I looked for a crystal among 13 crystals that contain silver with a volume per atom of 14.13 Å³, within 0.40 Å³, calculating the volume per atom for one candidate at a time with PBEsol in VASP 6.6.1.

I used the already known mean atomic masses of the candidates, collected in the following table.

| candidate | structure | mean atomic mass (u) |
|---|---|---|
| KAgSiO3 | C2/c | 37.18 |
| Li2AlAg | Heusler | 37.18 |
| In3Ag2Au | Fmm2 | 126.19 |
| Al4CoNiAg2 | I4mm | 55.16 |
| In8Co2AgAu | P422 | 111.77 |
| AgW3 | Cu3Au type | 164.85 |
| AgIrTe4 | P2_1/c | 135.08 |
| AlGaAg2Te4 | P3m1 | 102.86 |
| AlAg3 | Fm-3m | 87.65 |
| In4CuAg6Au | Cm | 113.92 |
| NiAg5Sn2 | Pmm2 | 104.43 |
| Nb4Ag | I4/mmm | 95.90 |
| NaAg4As2 | R-3m | 86.33 |

For crystals that contain silver, earlier calculations show that the volume per atom mostly rises with the mean atomic mass: a higher mean atomic mass usually comes with a larger volume per atom. This guided my choice.

The volume per atom of In3Ag2Au, the first candidate, is 20.63 Å³. Since the result exceeds the target, the next candidate has a lower mean atomic mass. I took NaAg4As2 (86.33 u) and obtained 19.49 Å³. Because this is too high, I picked KAgSiO3 next, with a lower mean atomic mass (37.18 u). The calculation yields 14.05 Å³. The search therefore ends here, with this crystal as the one sought.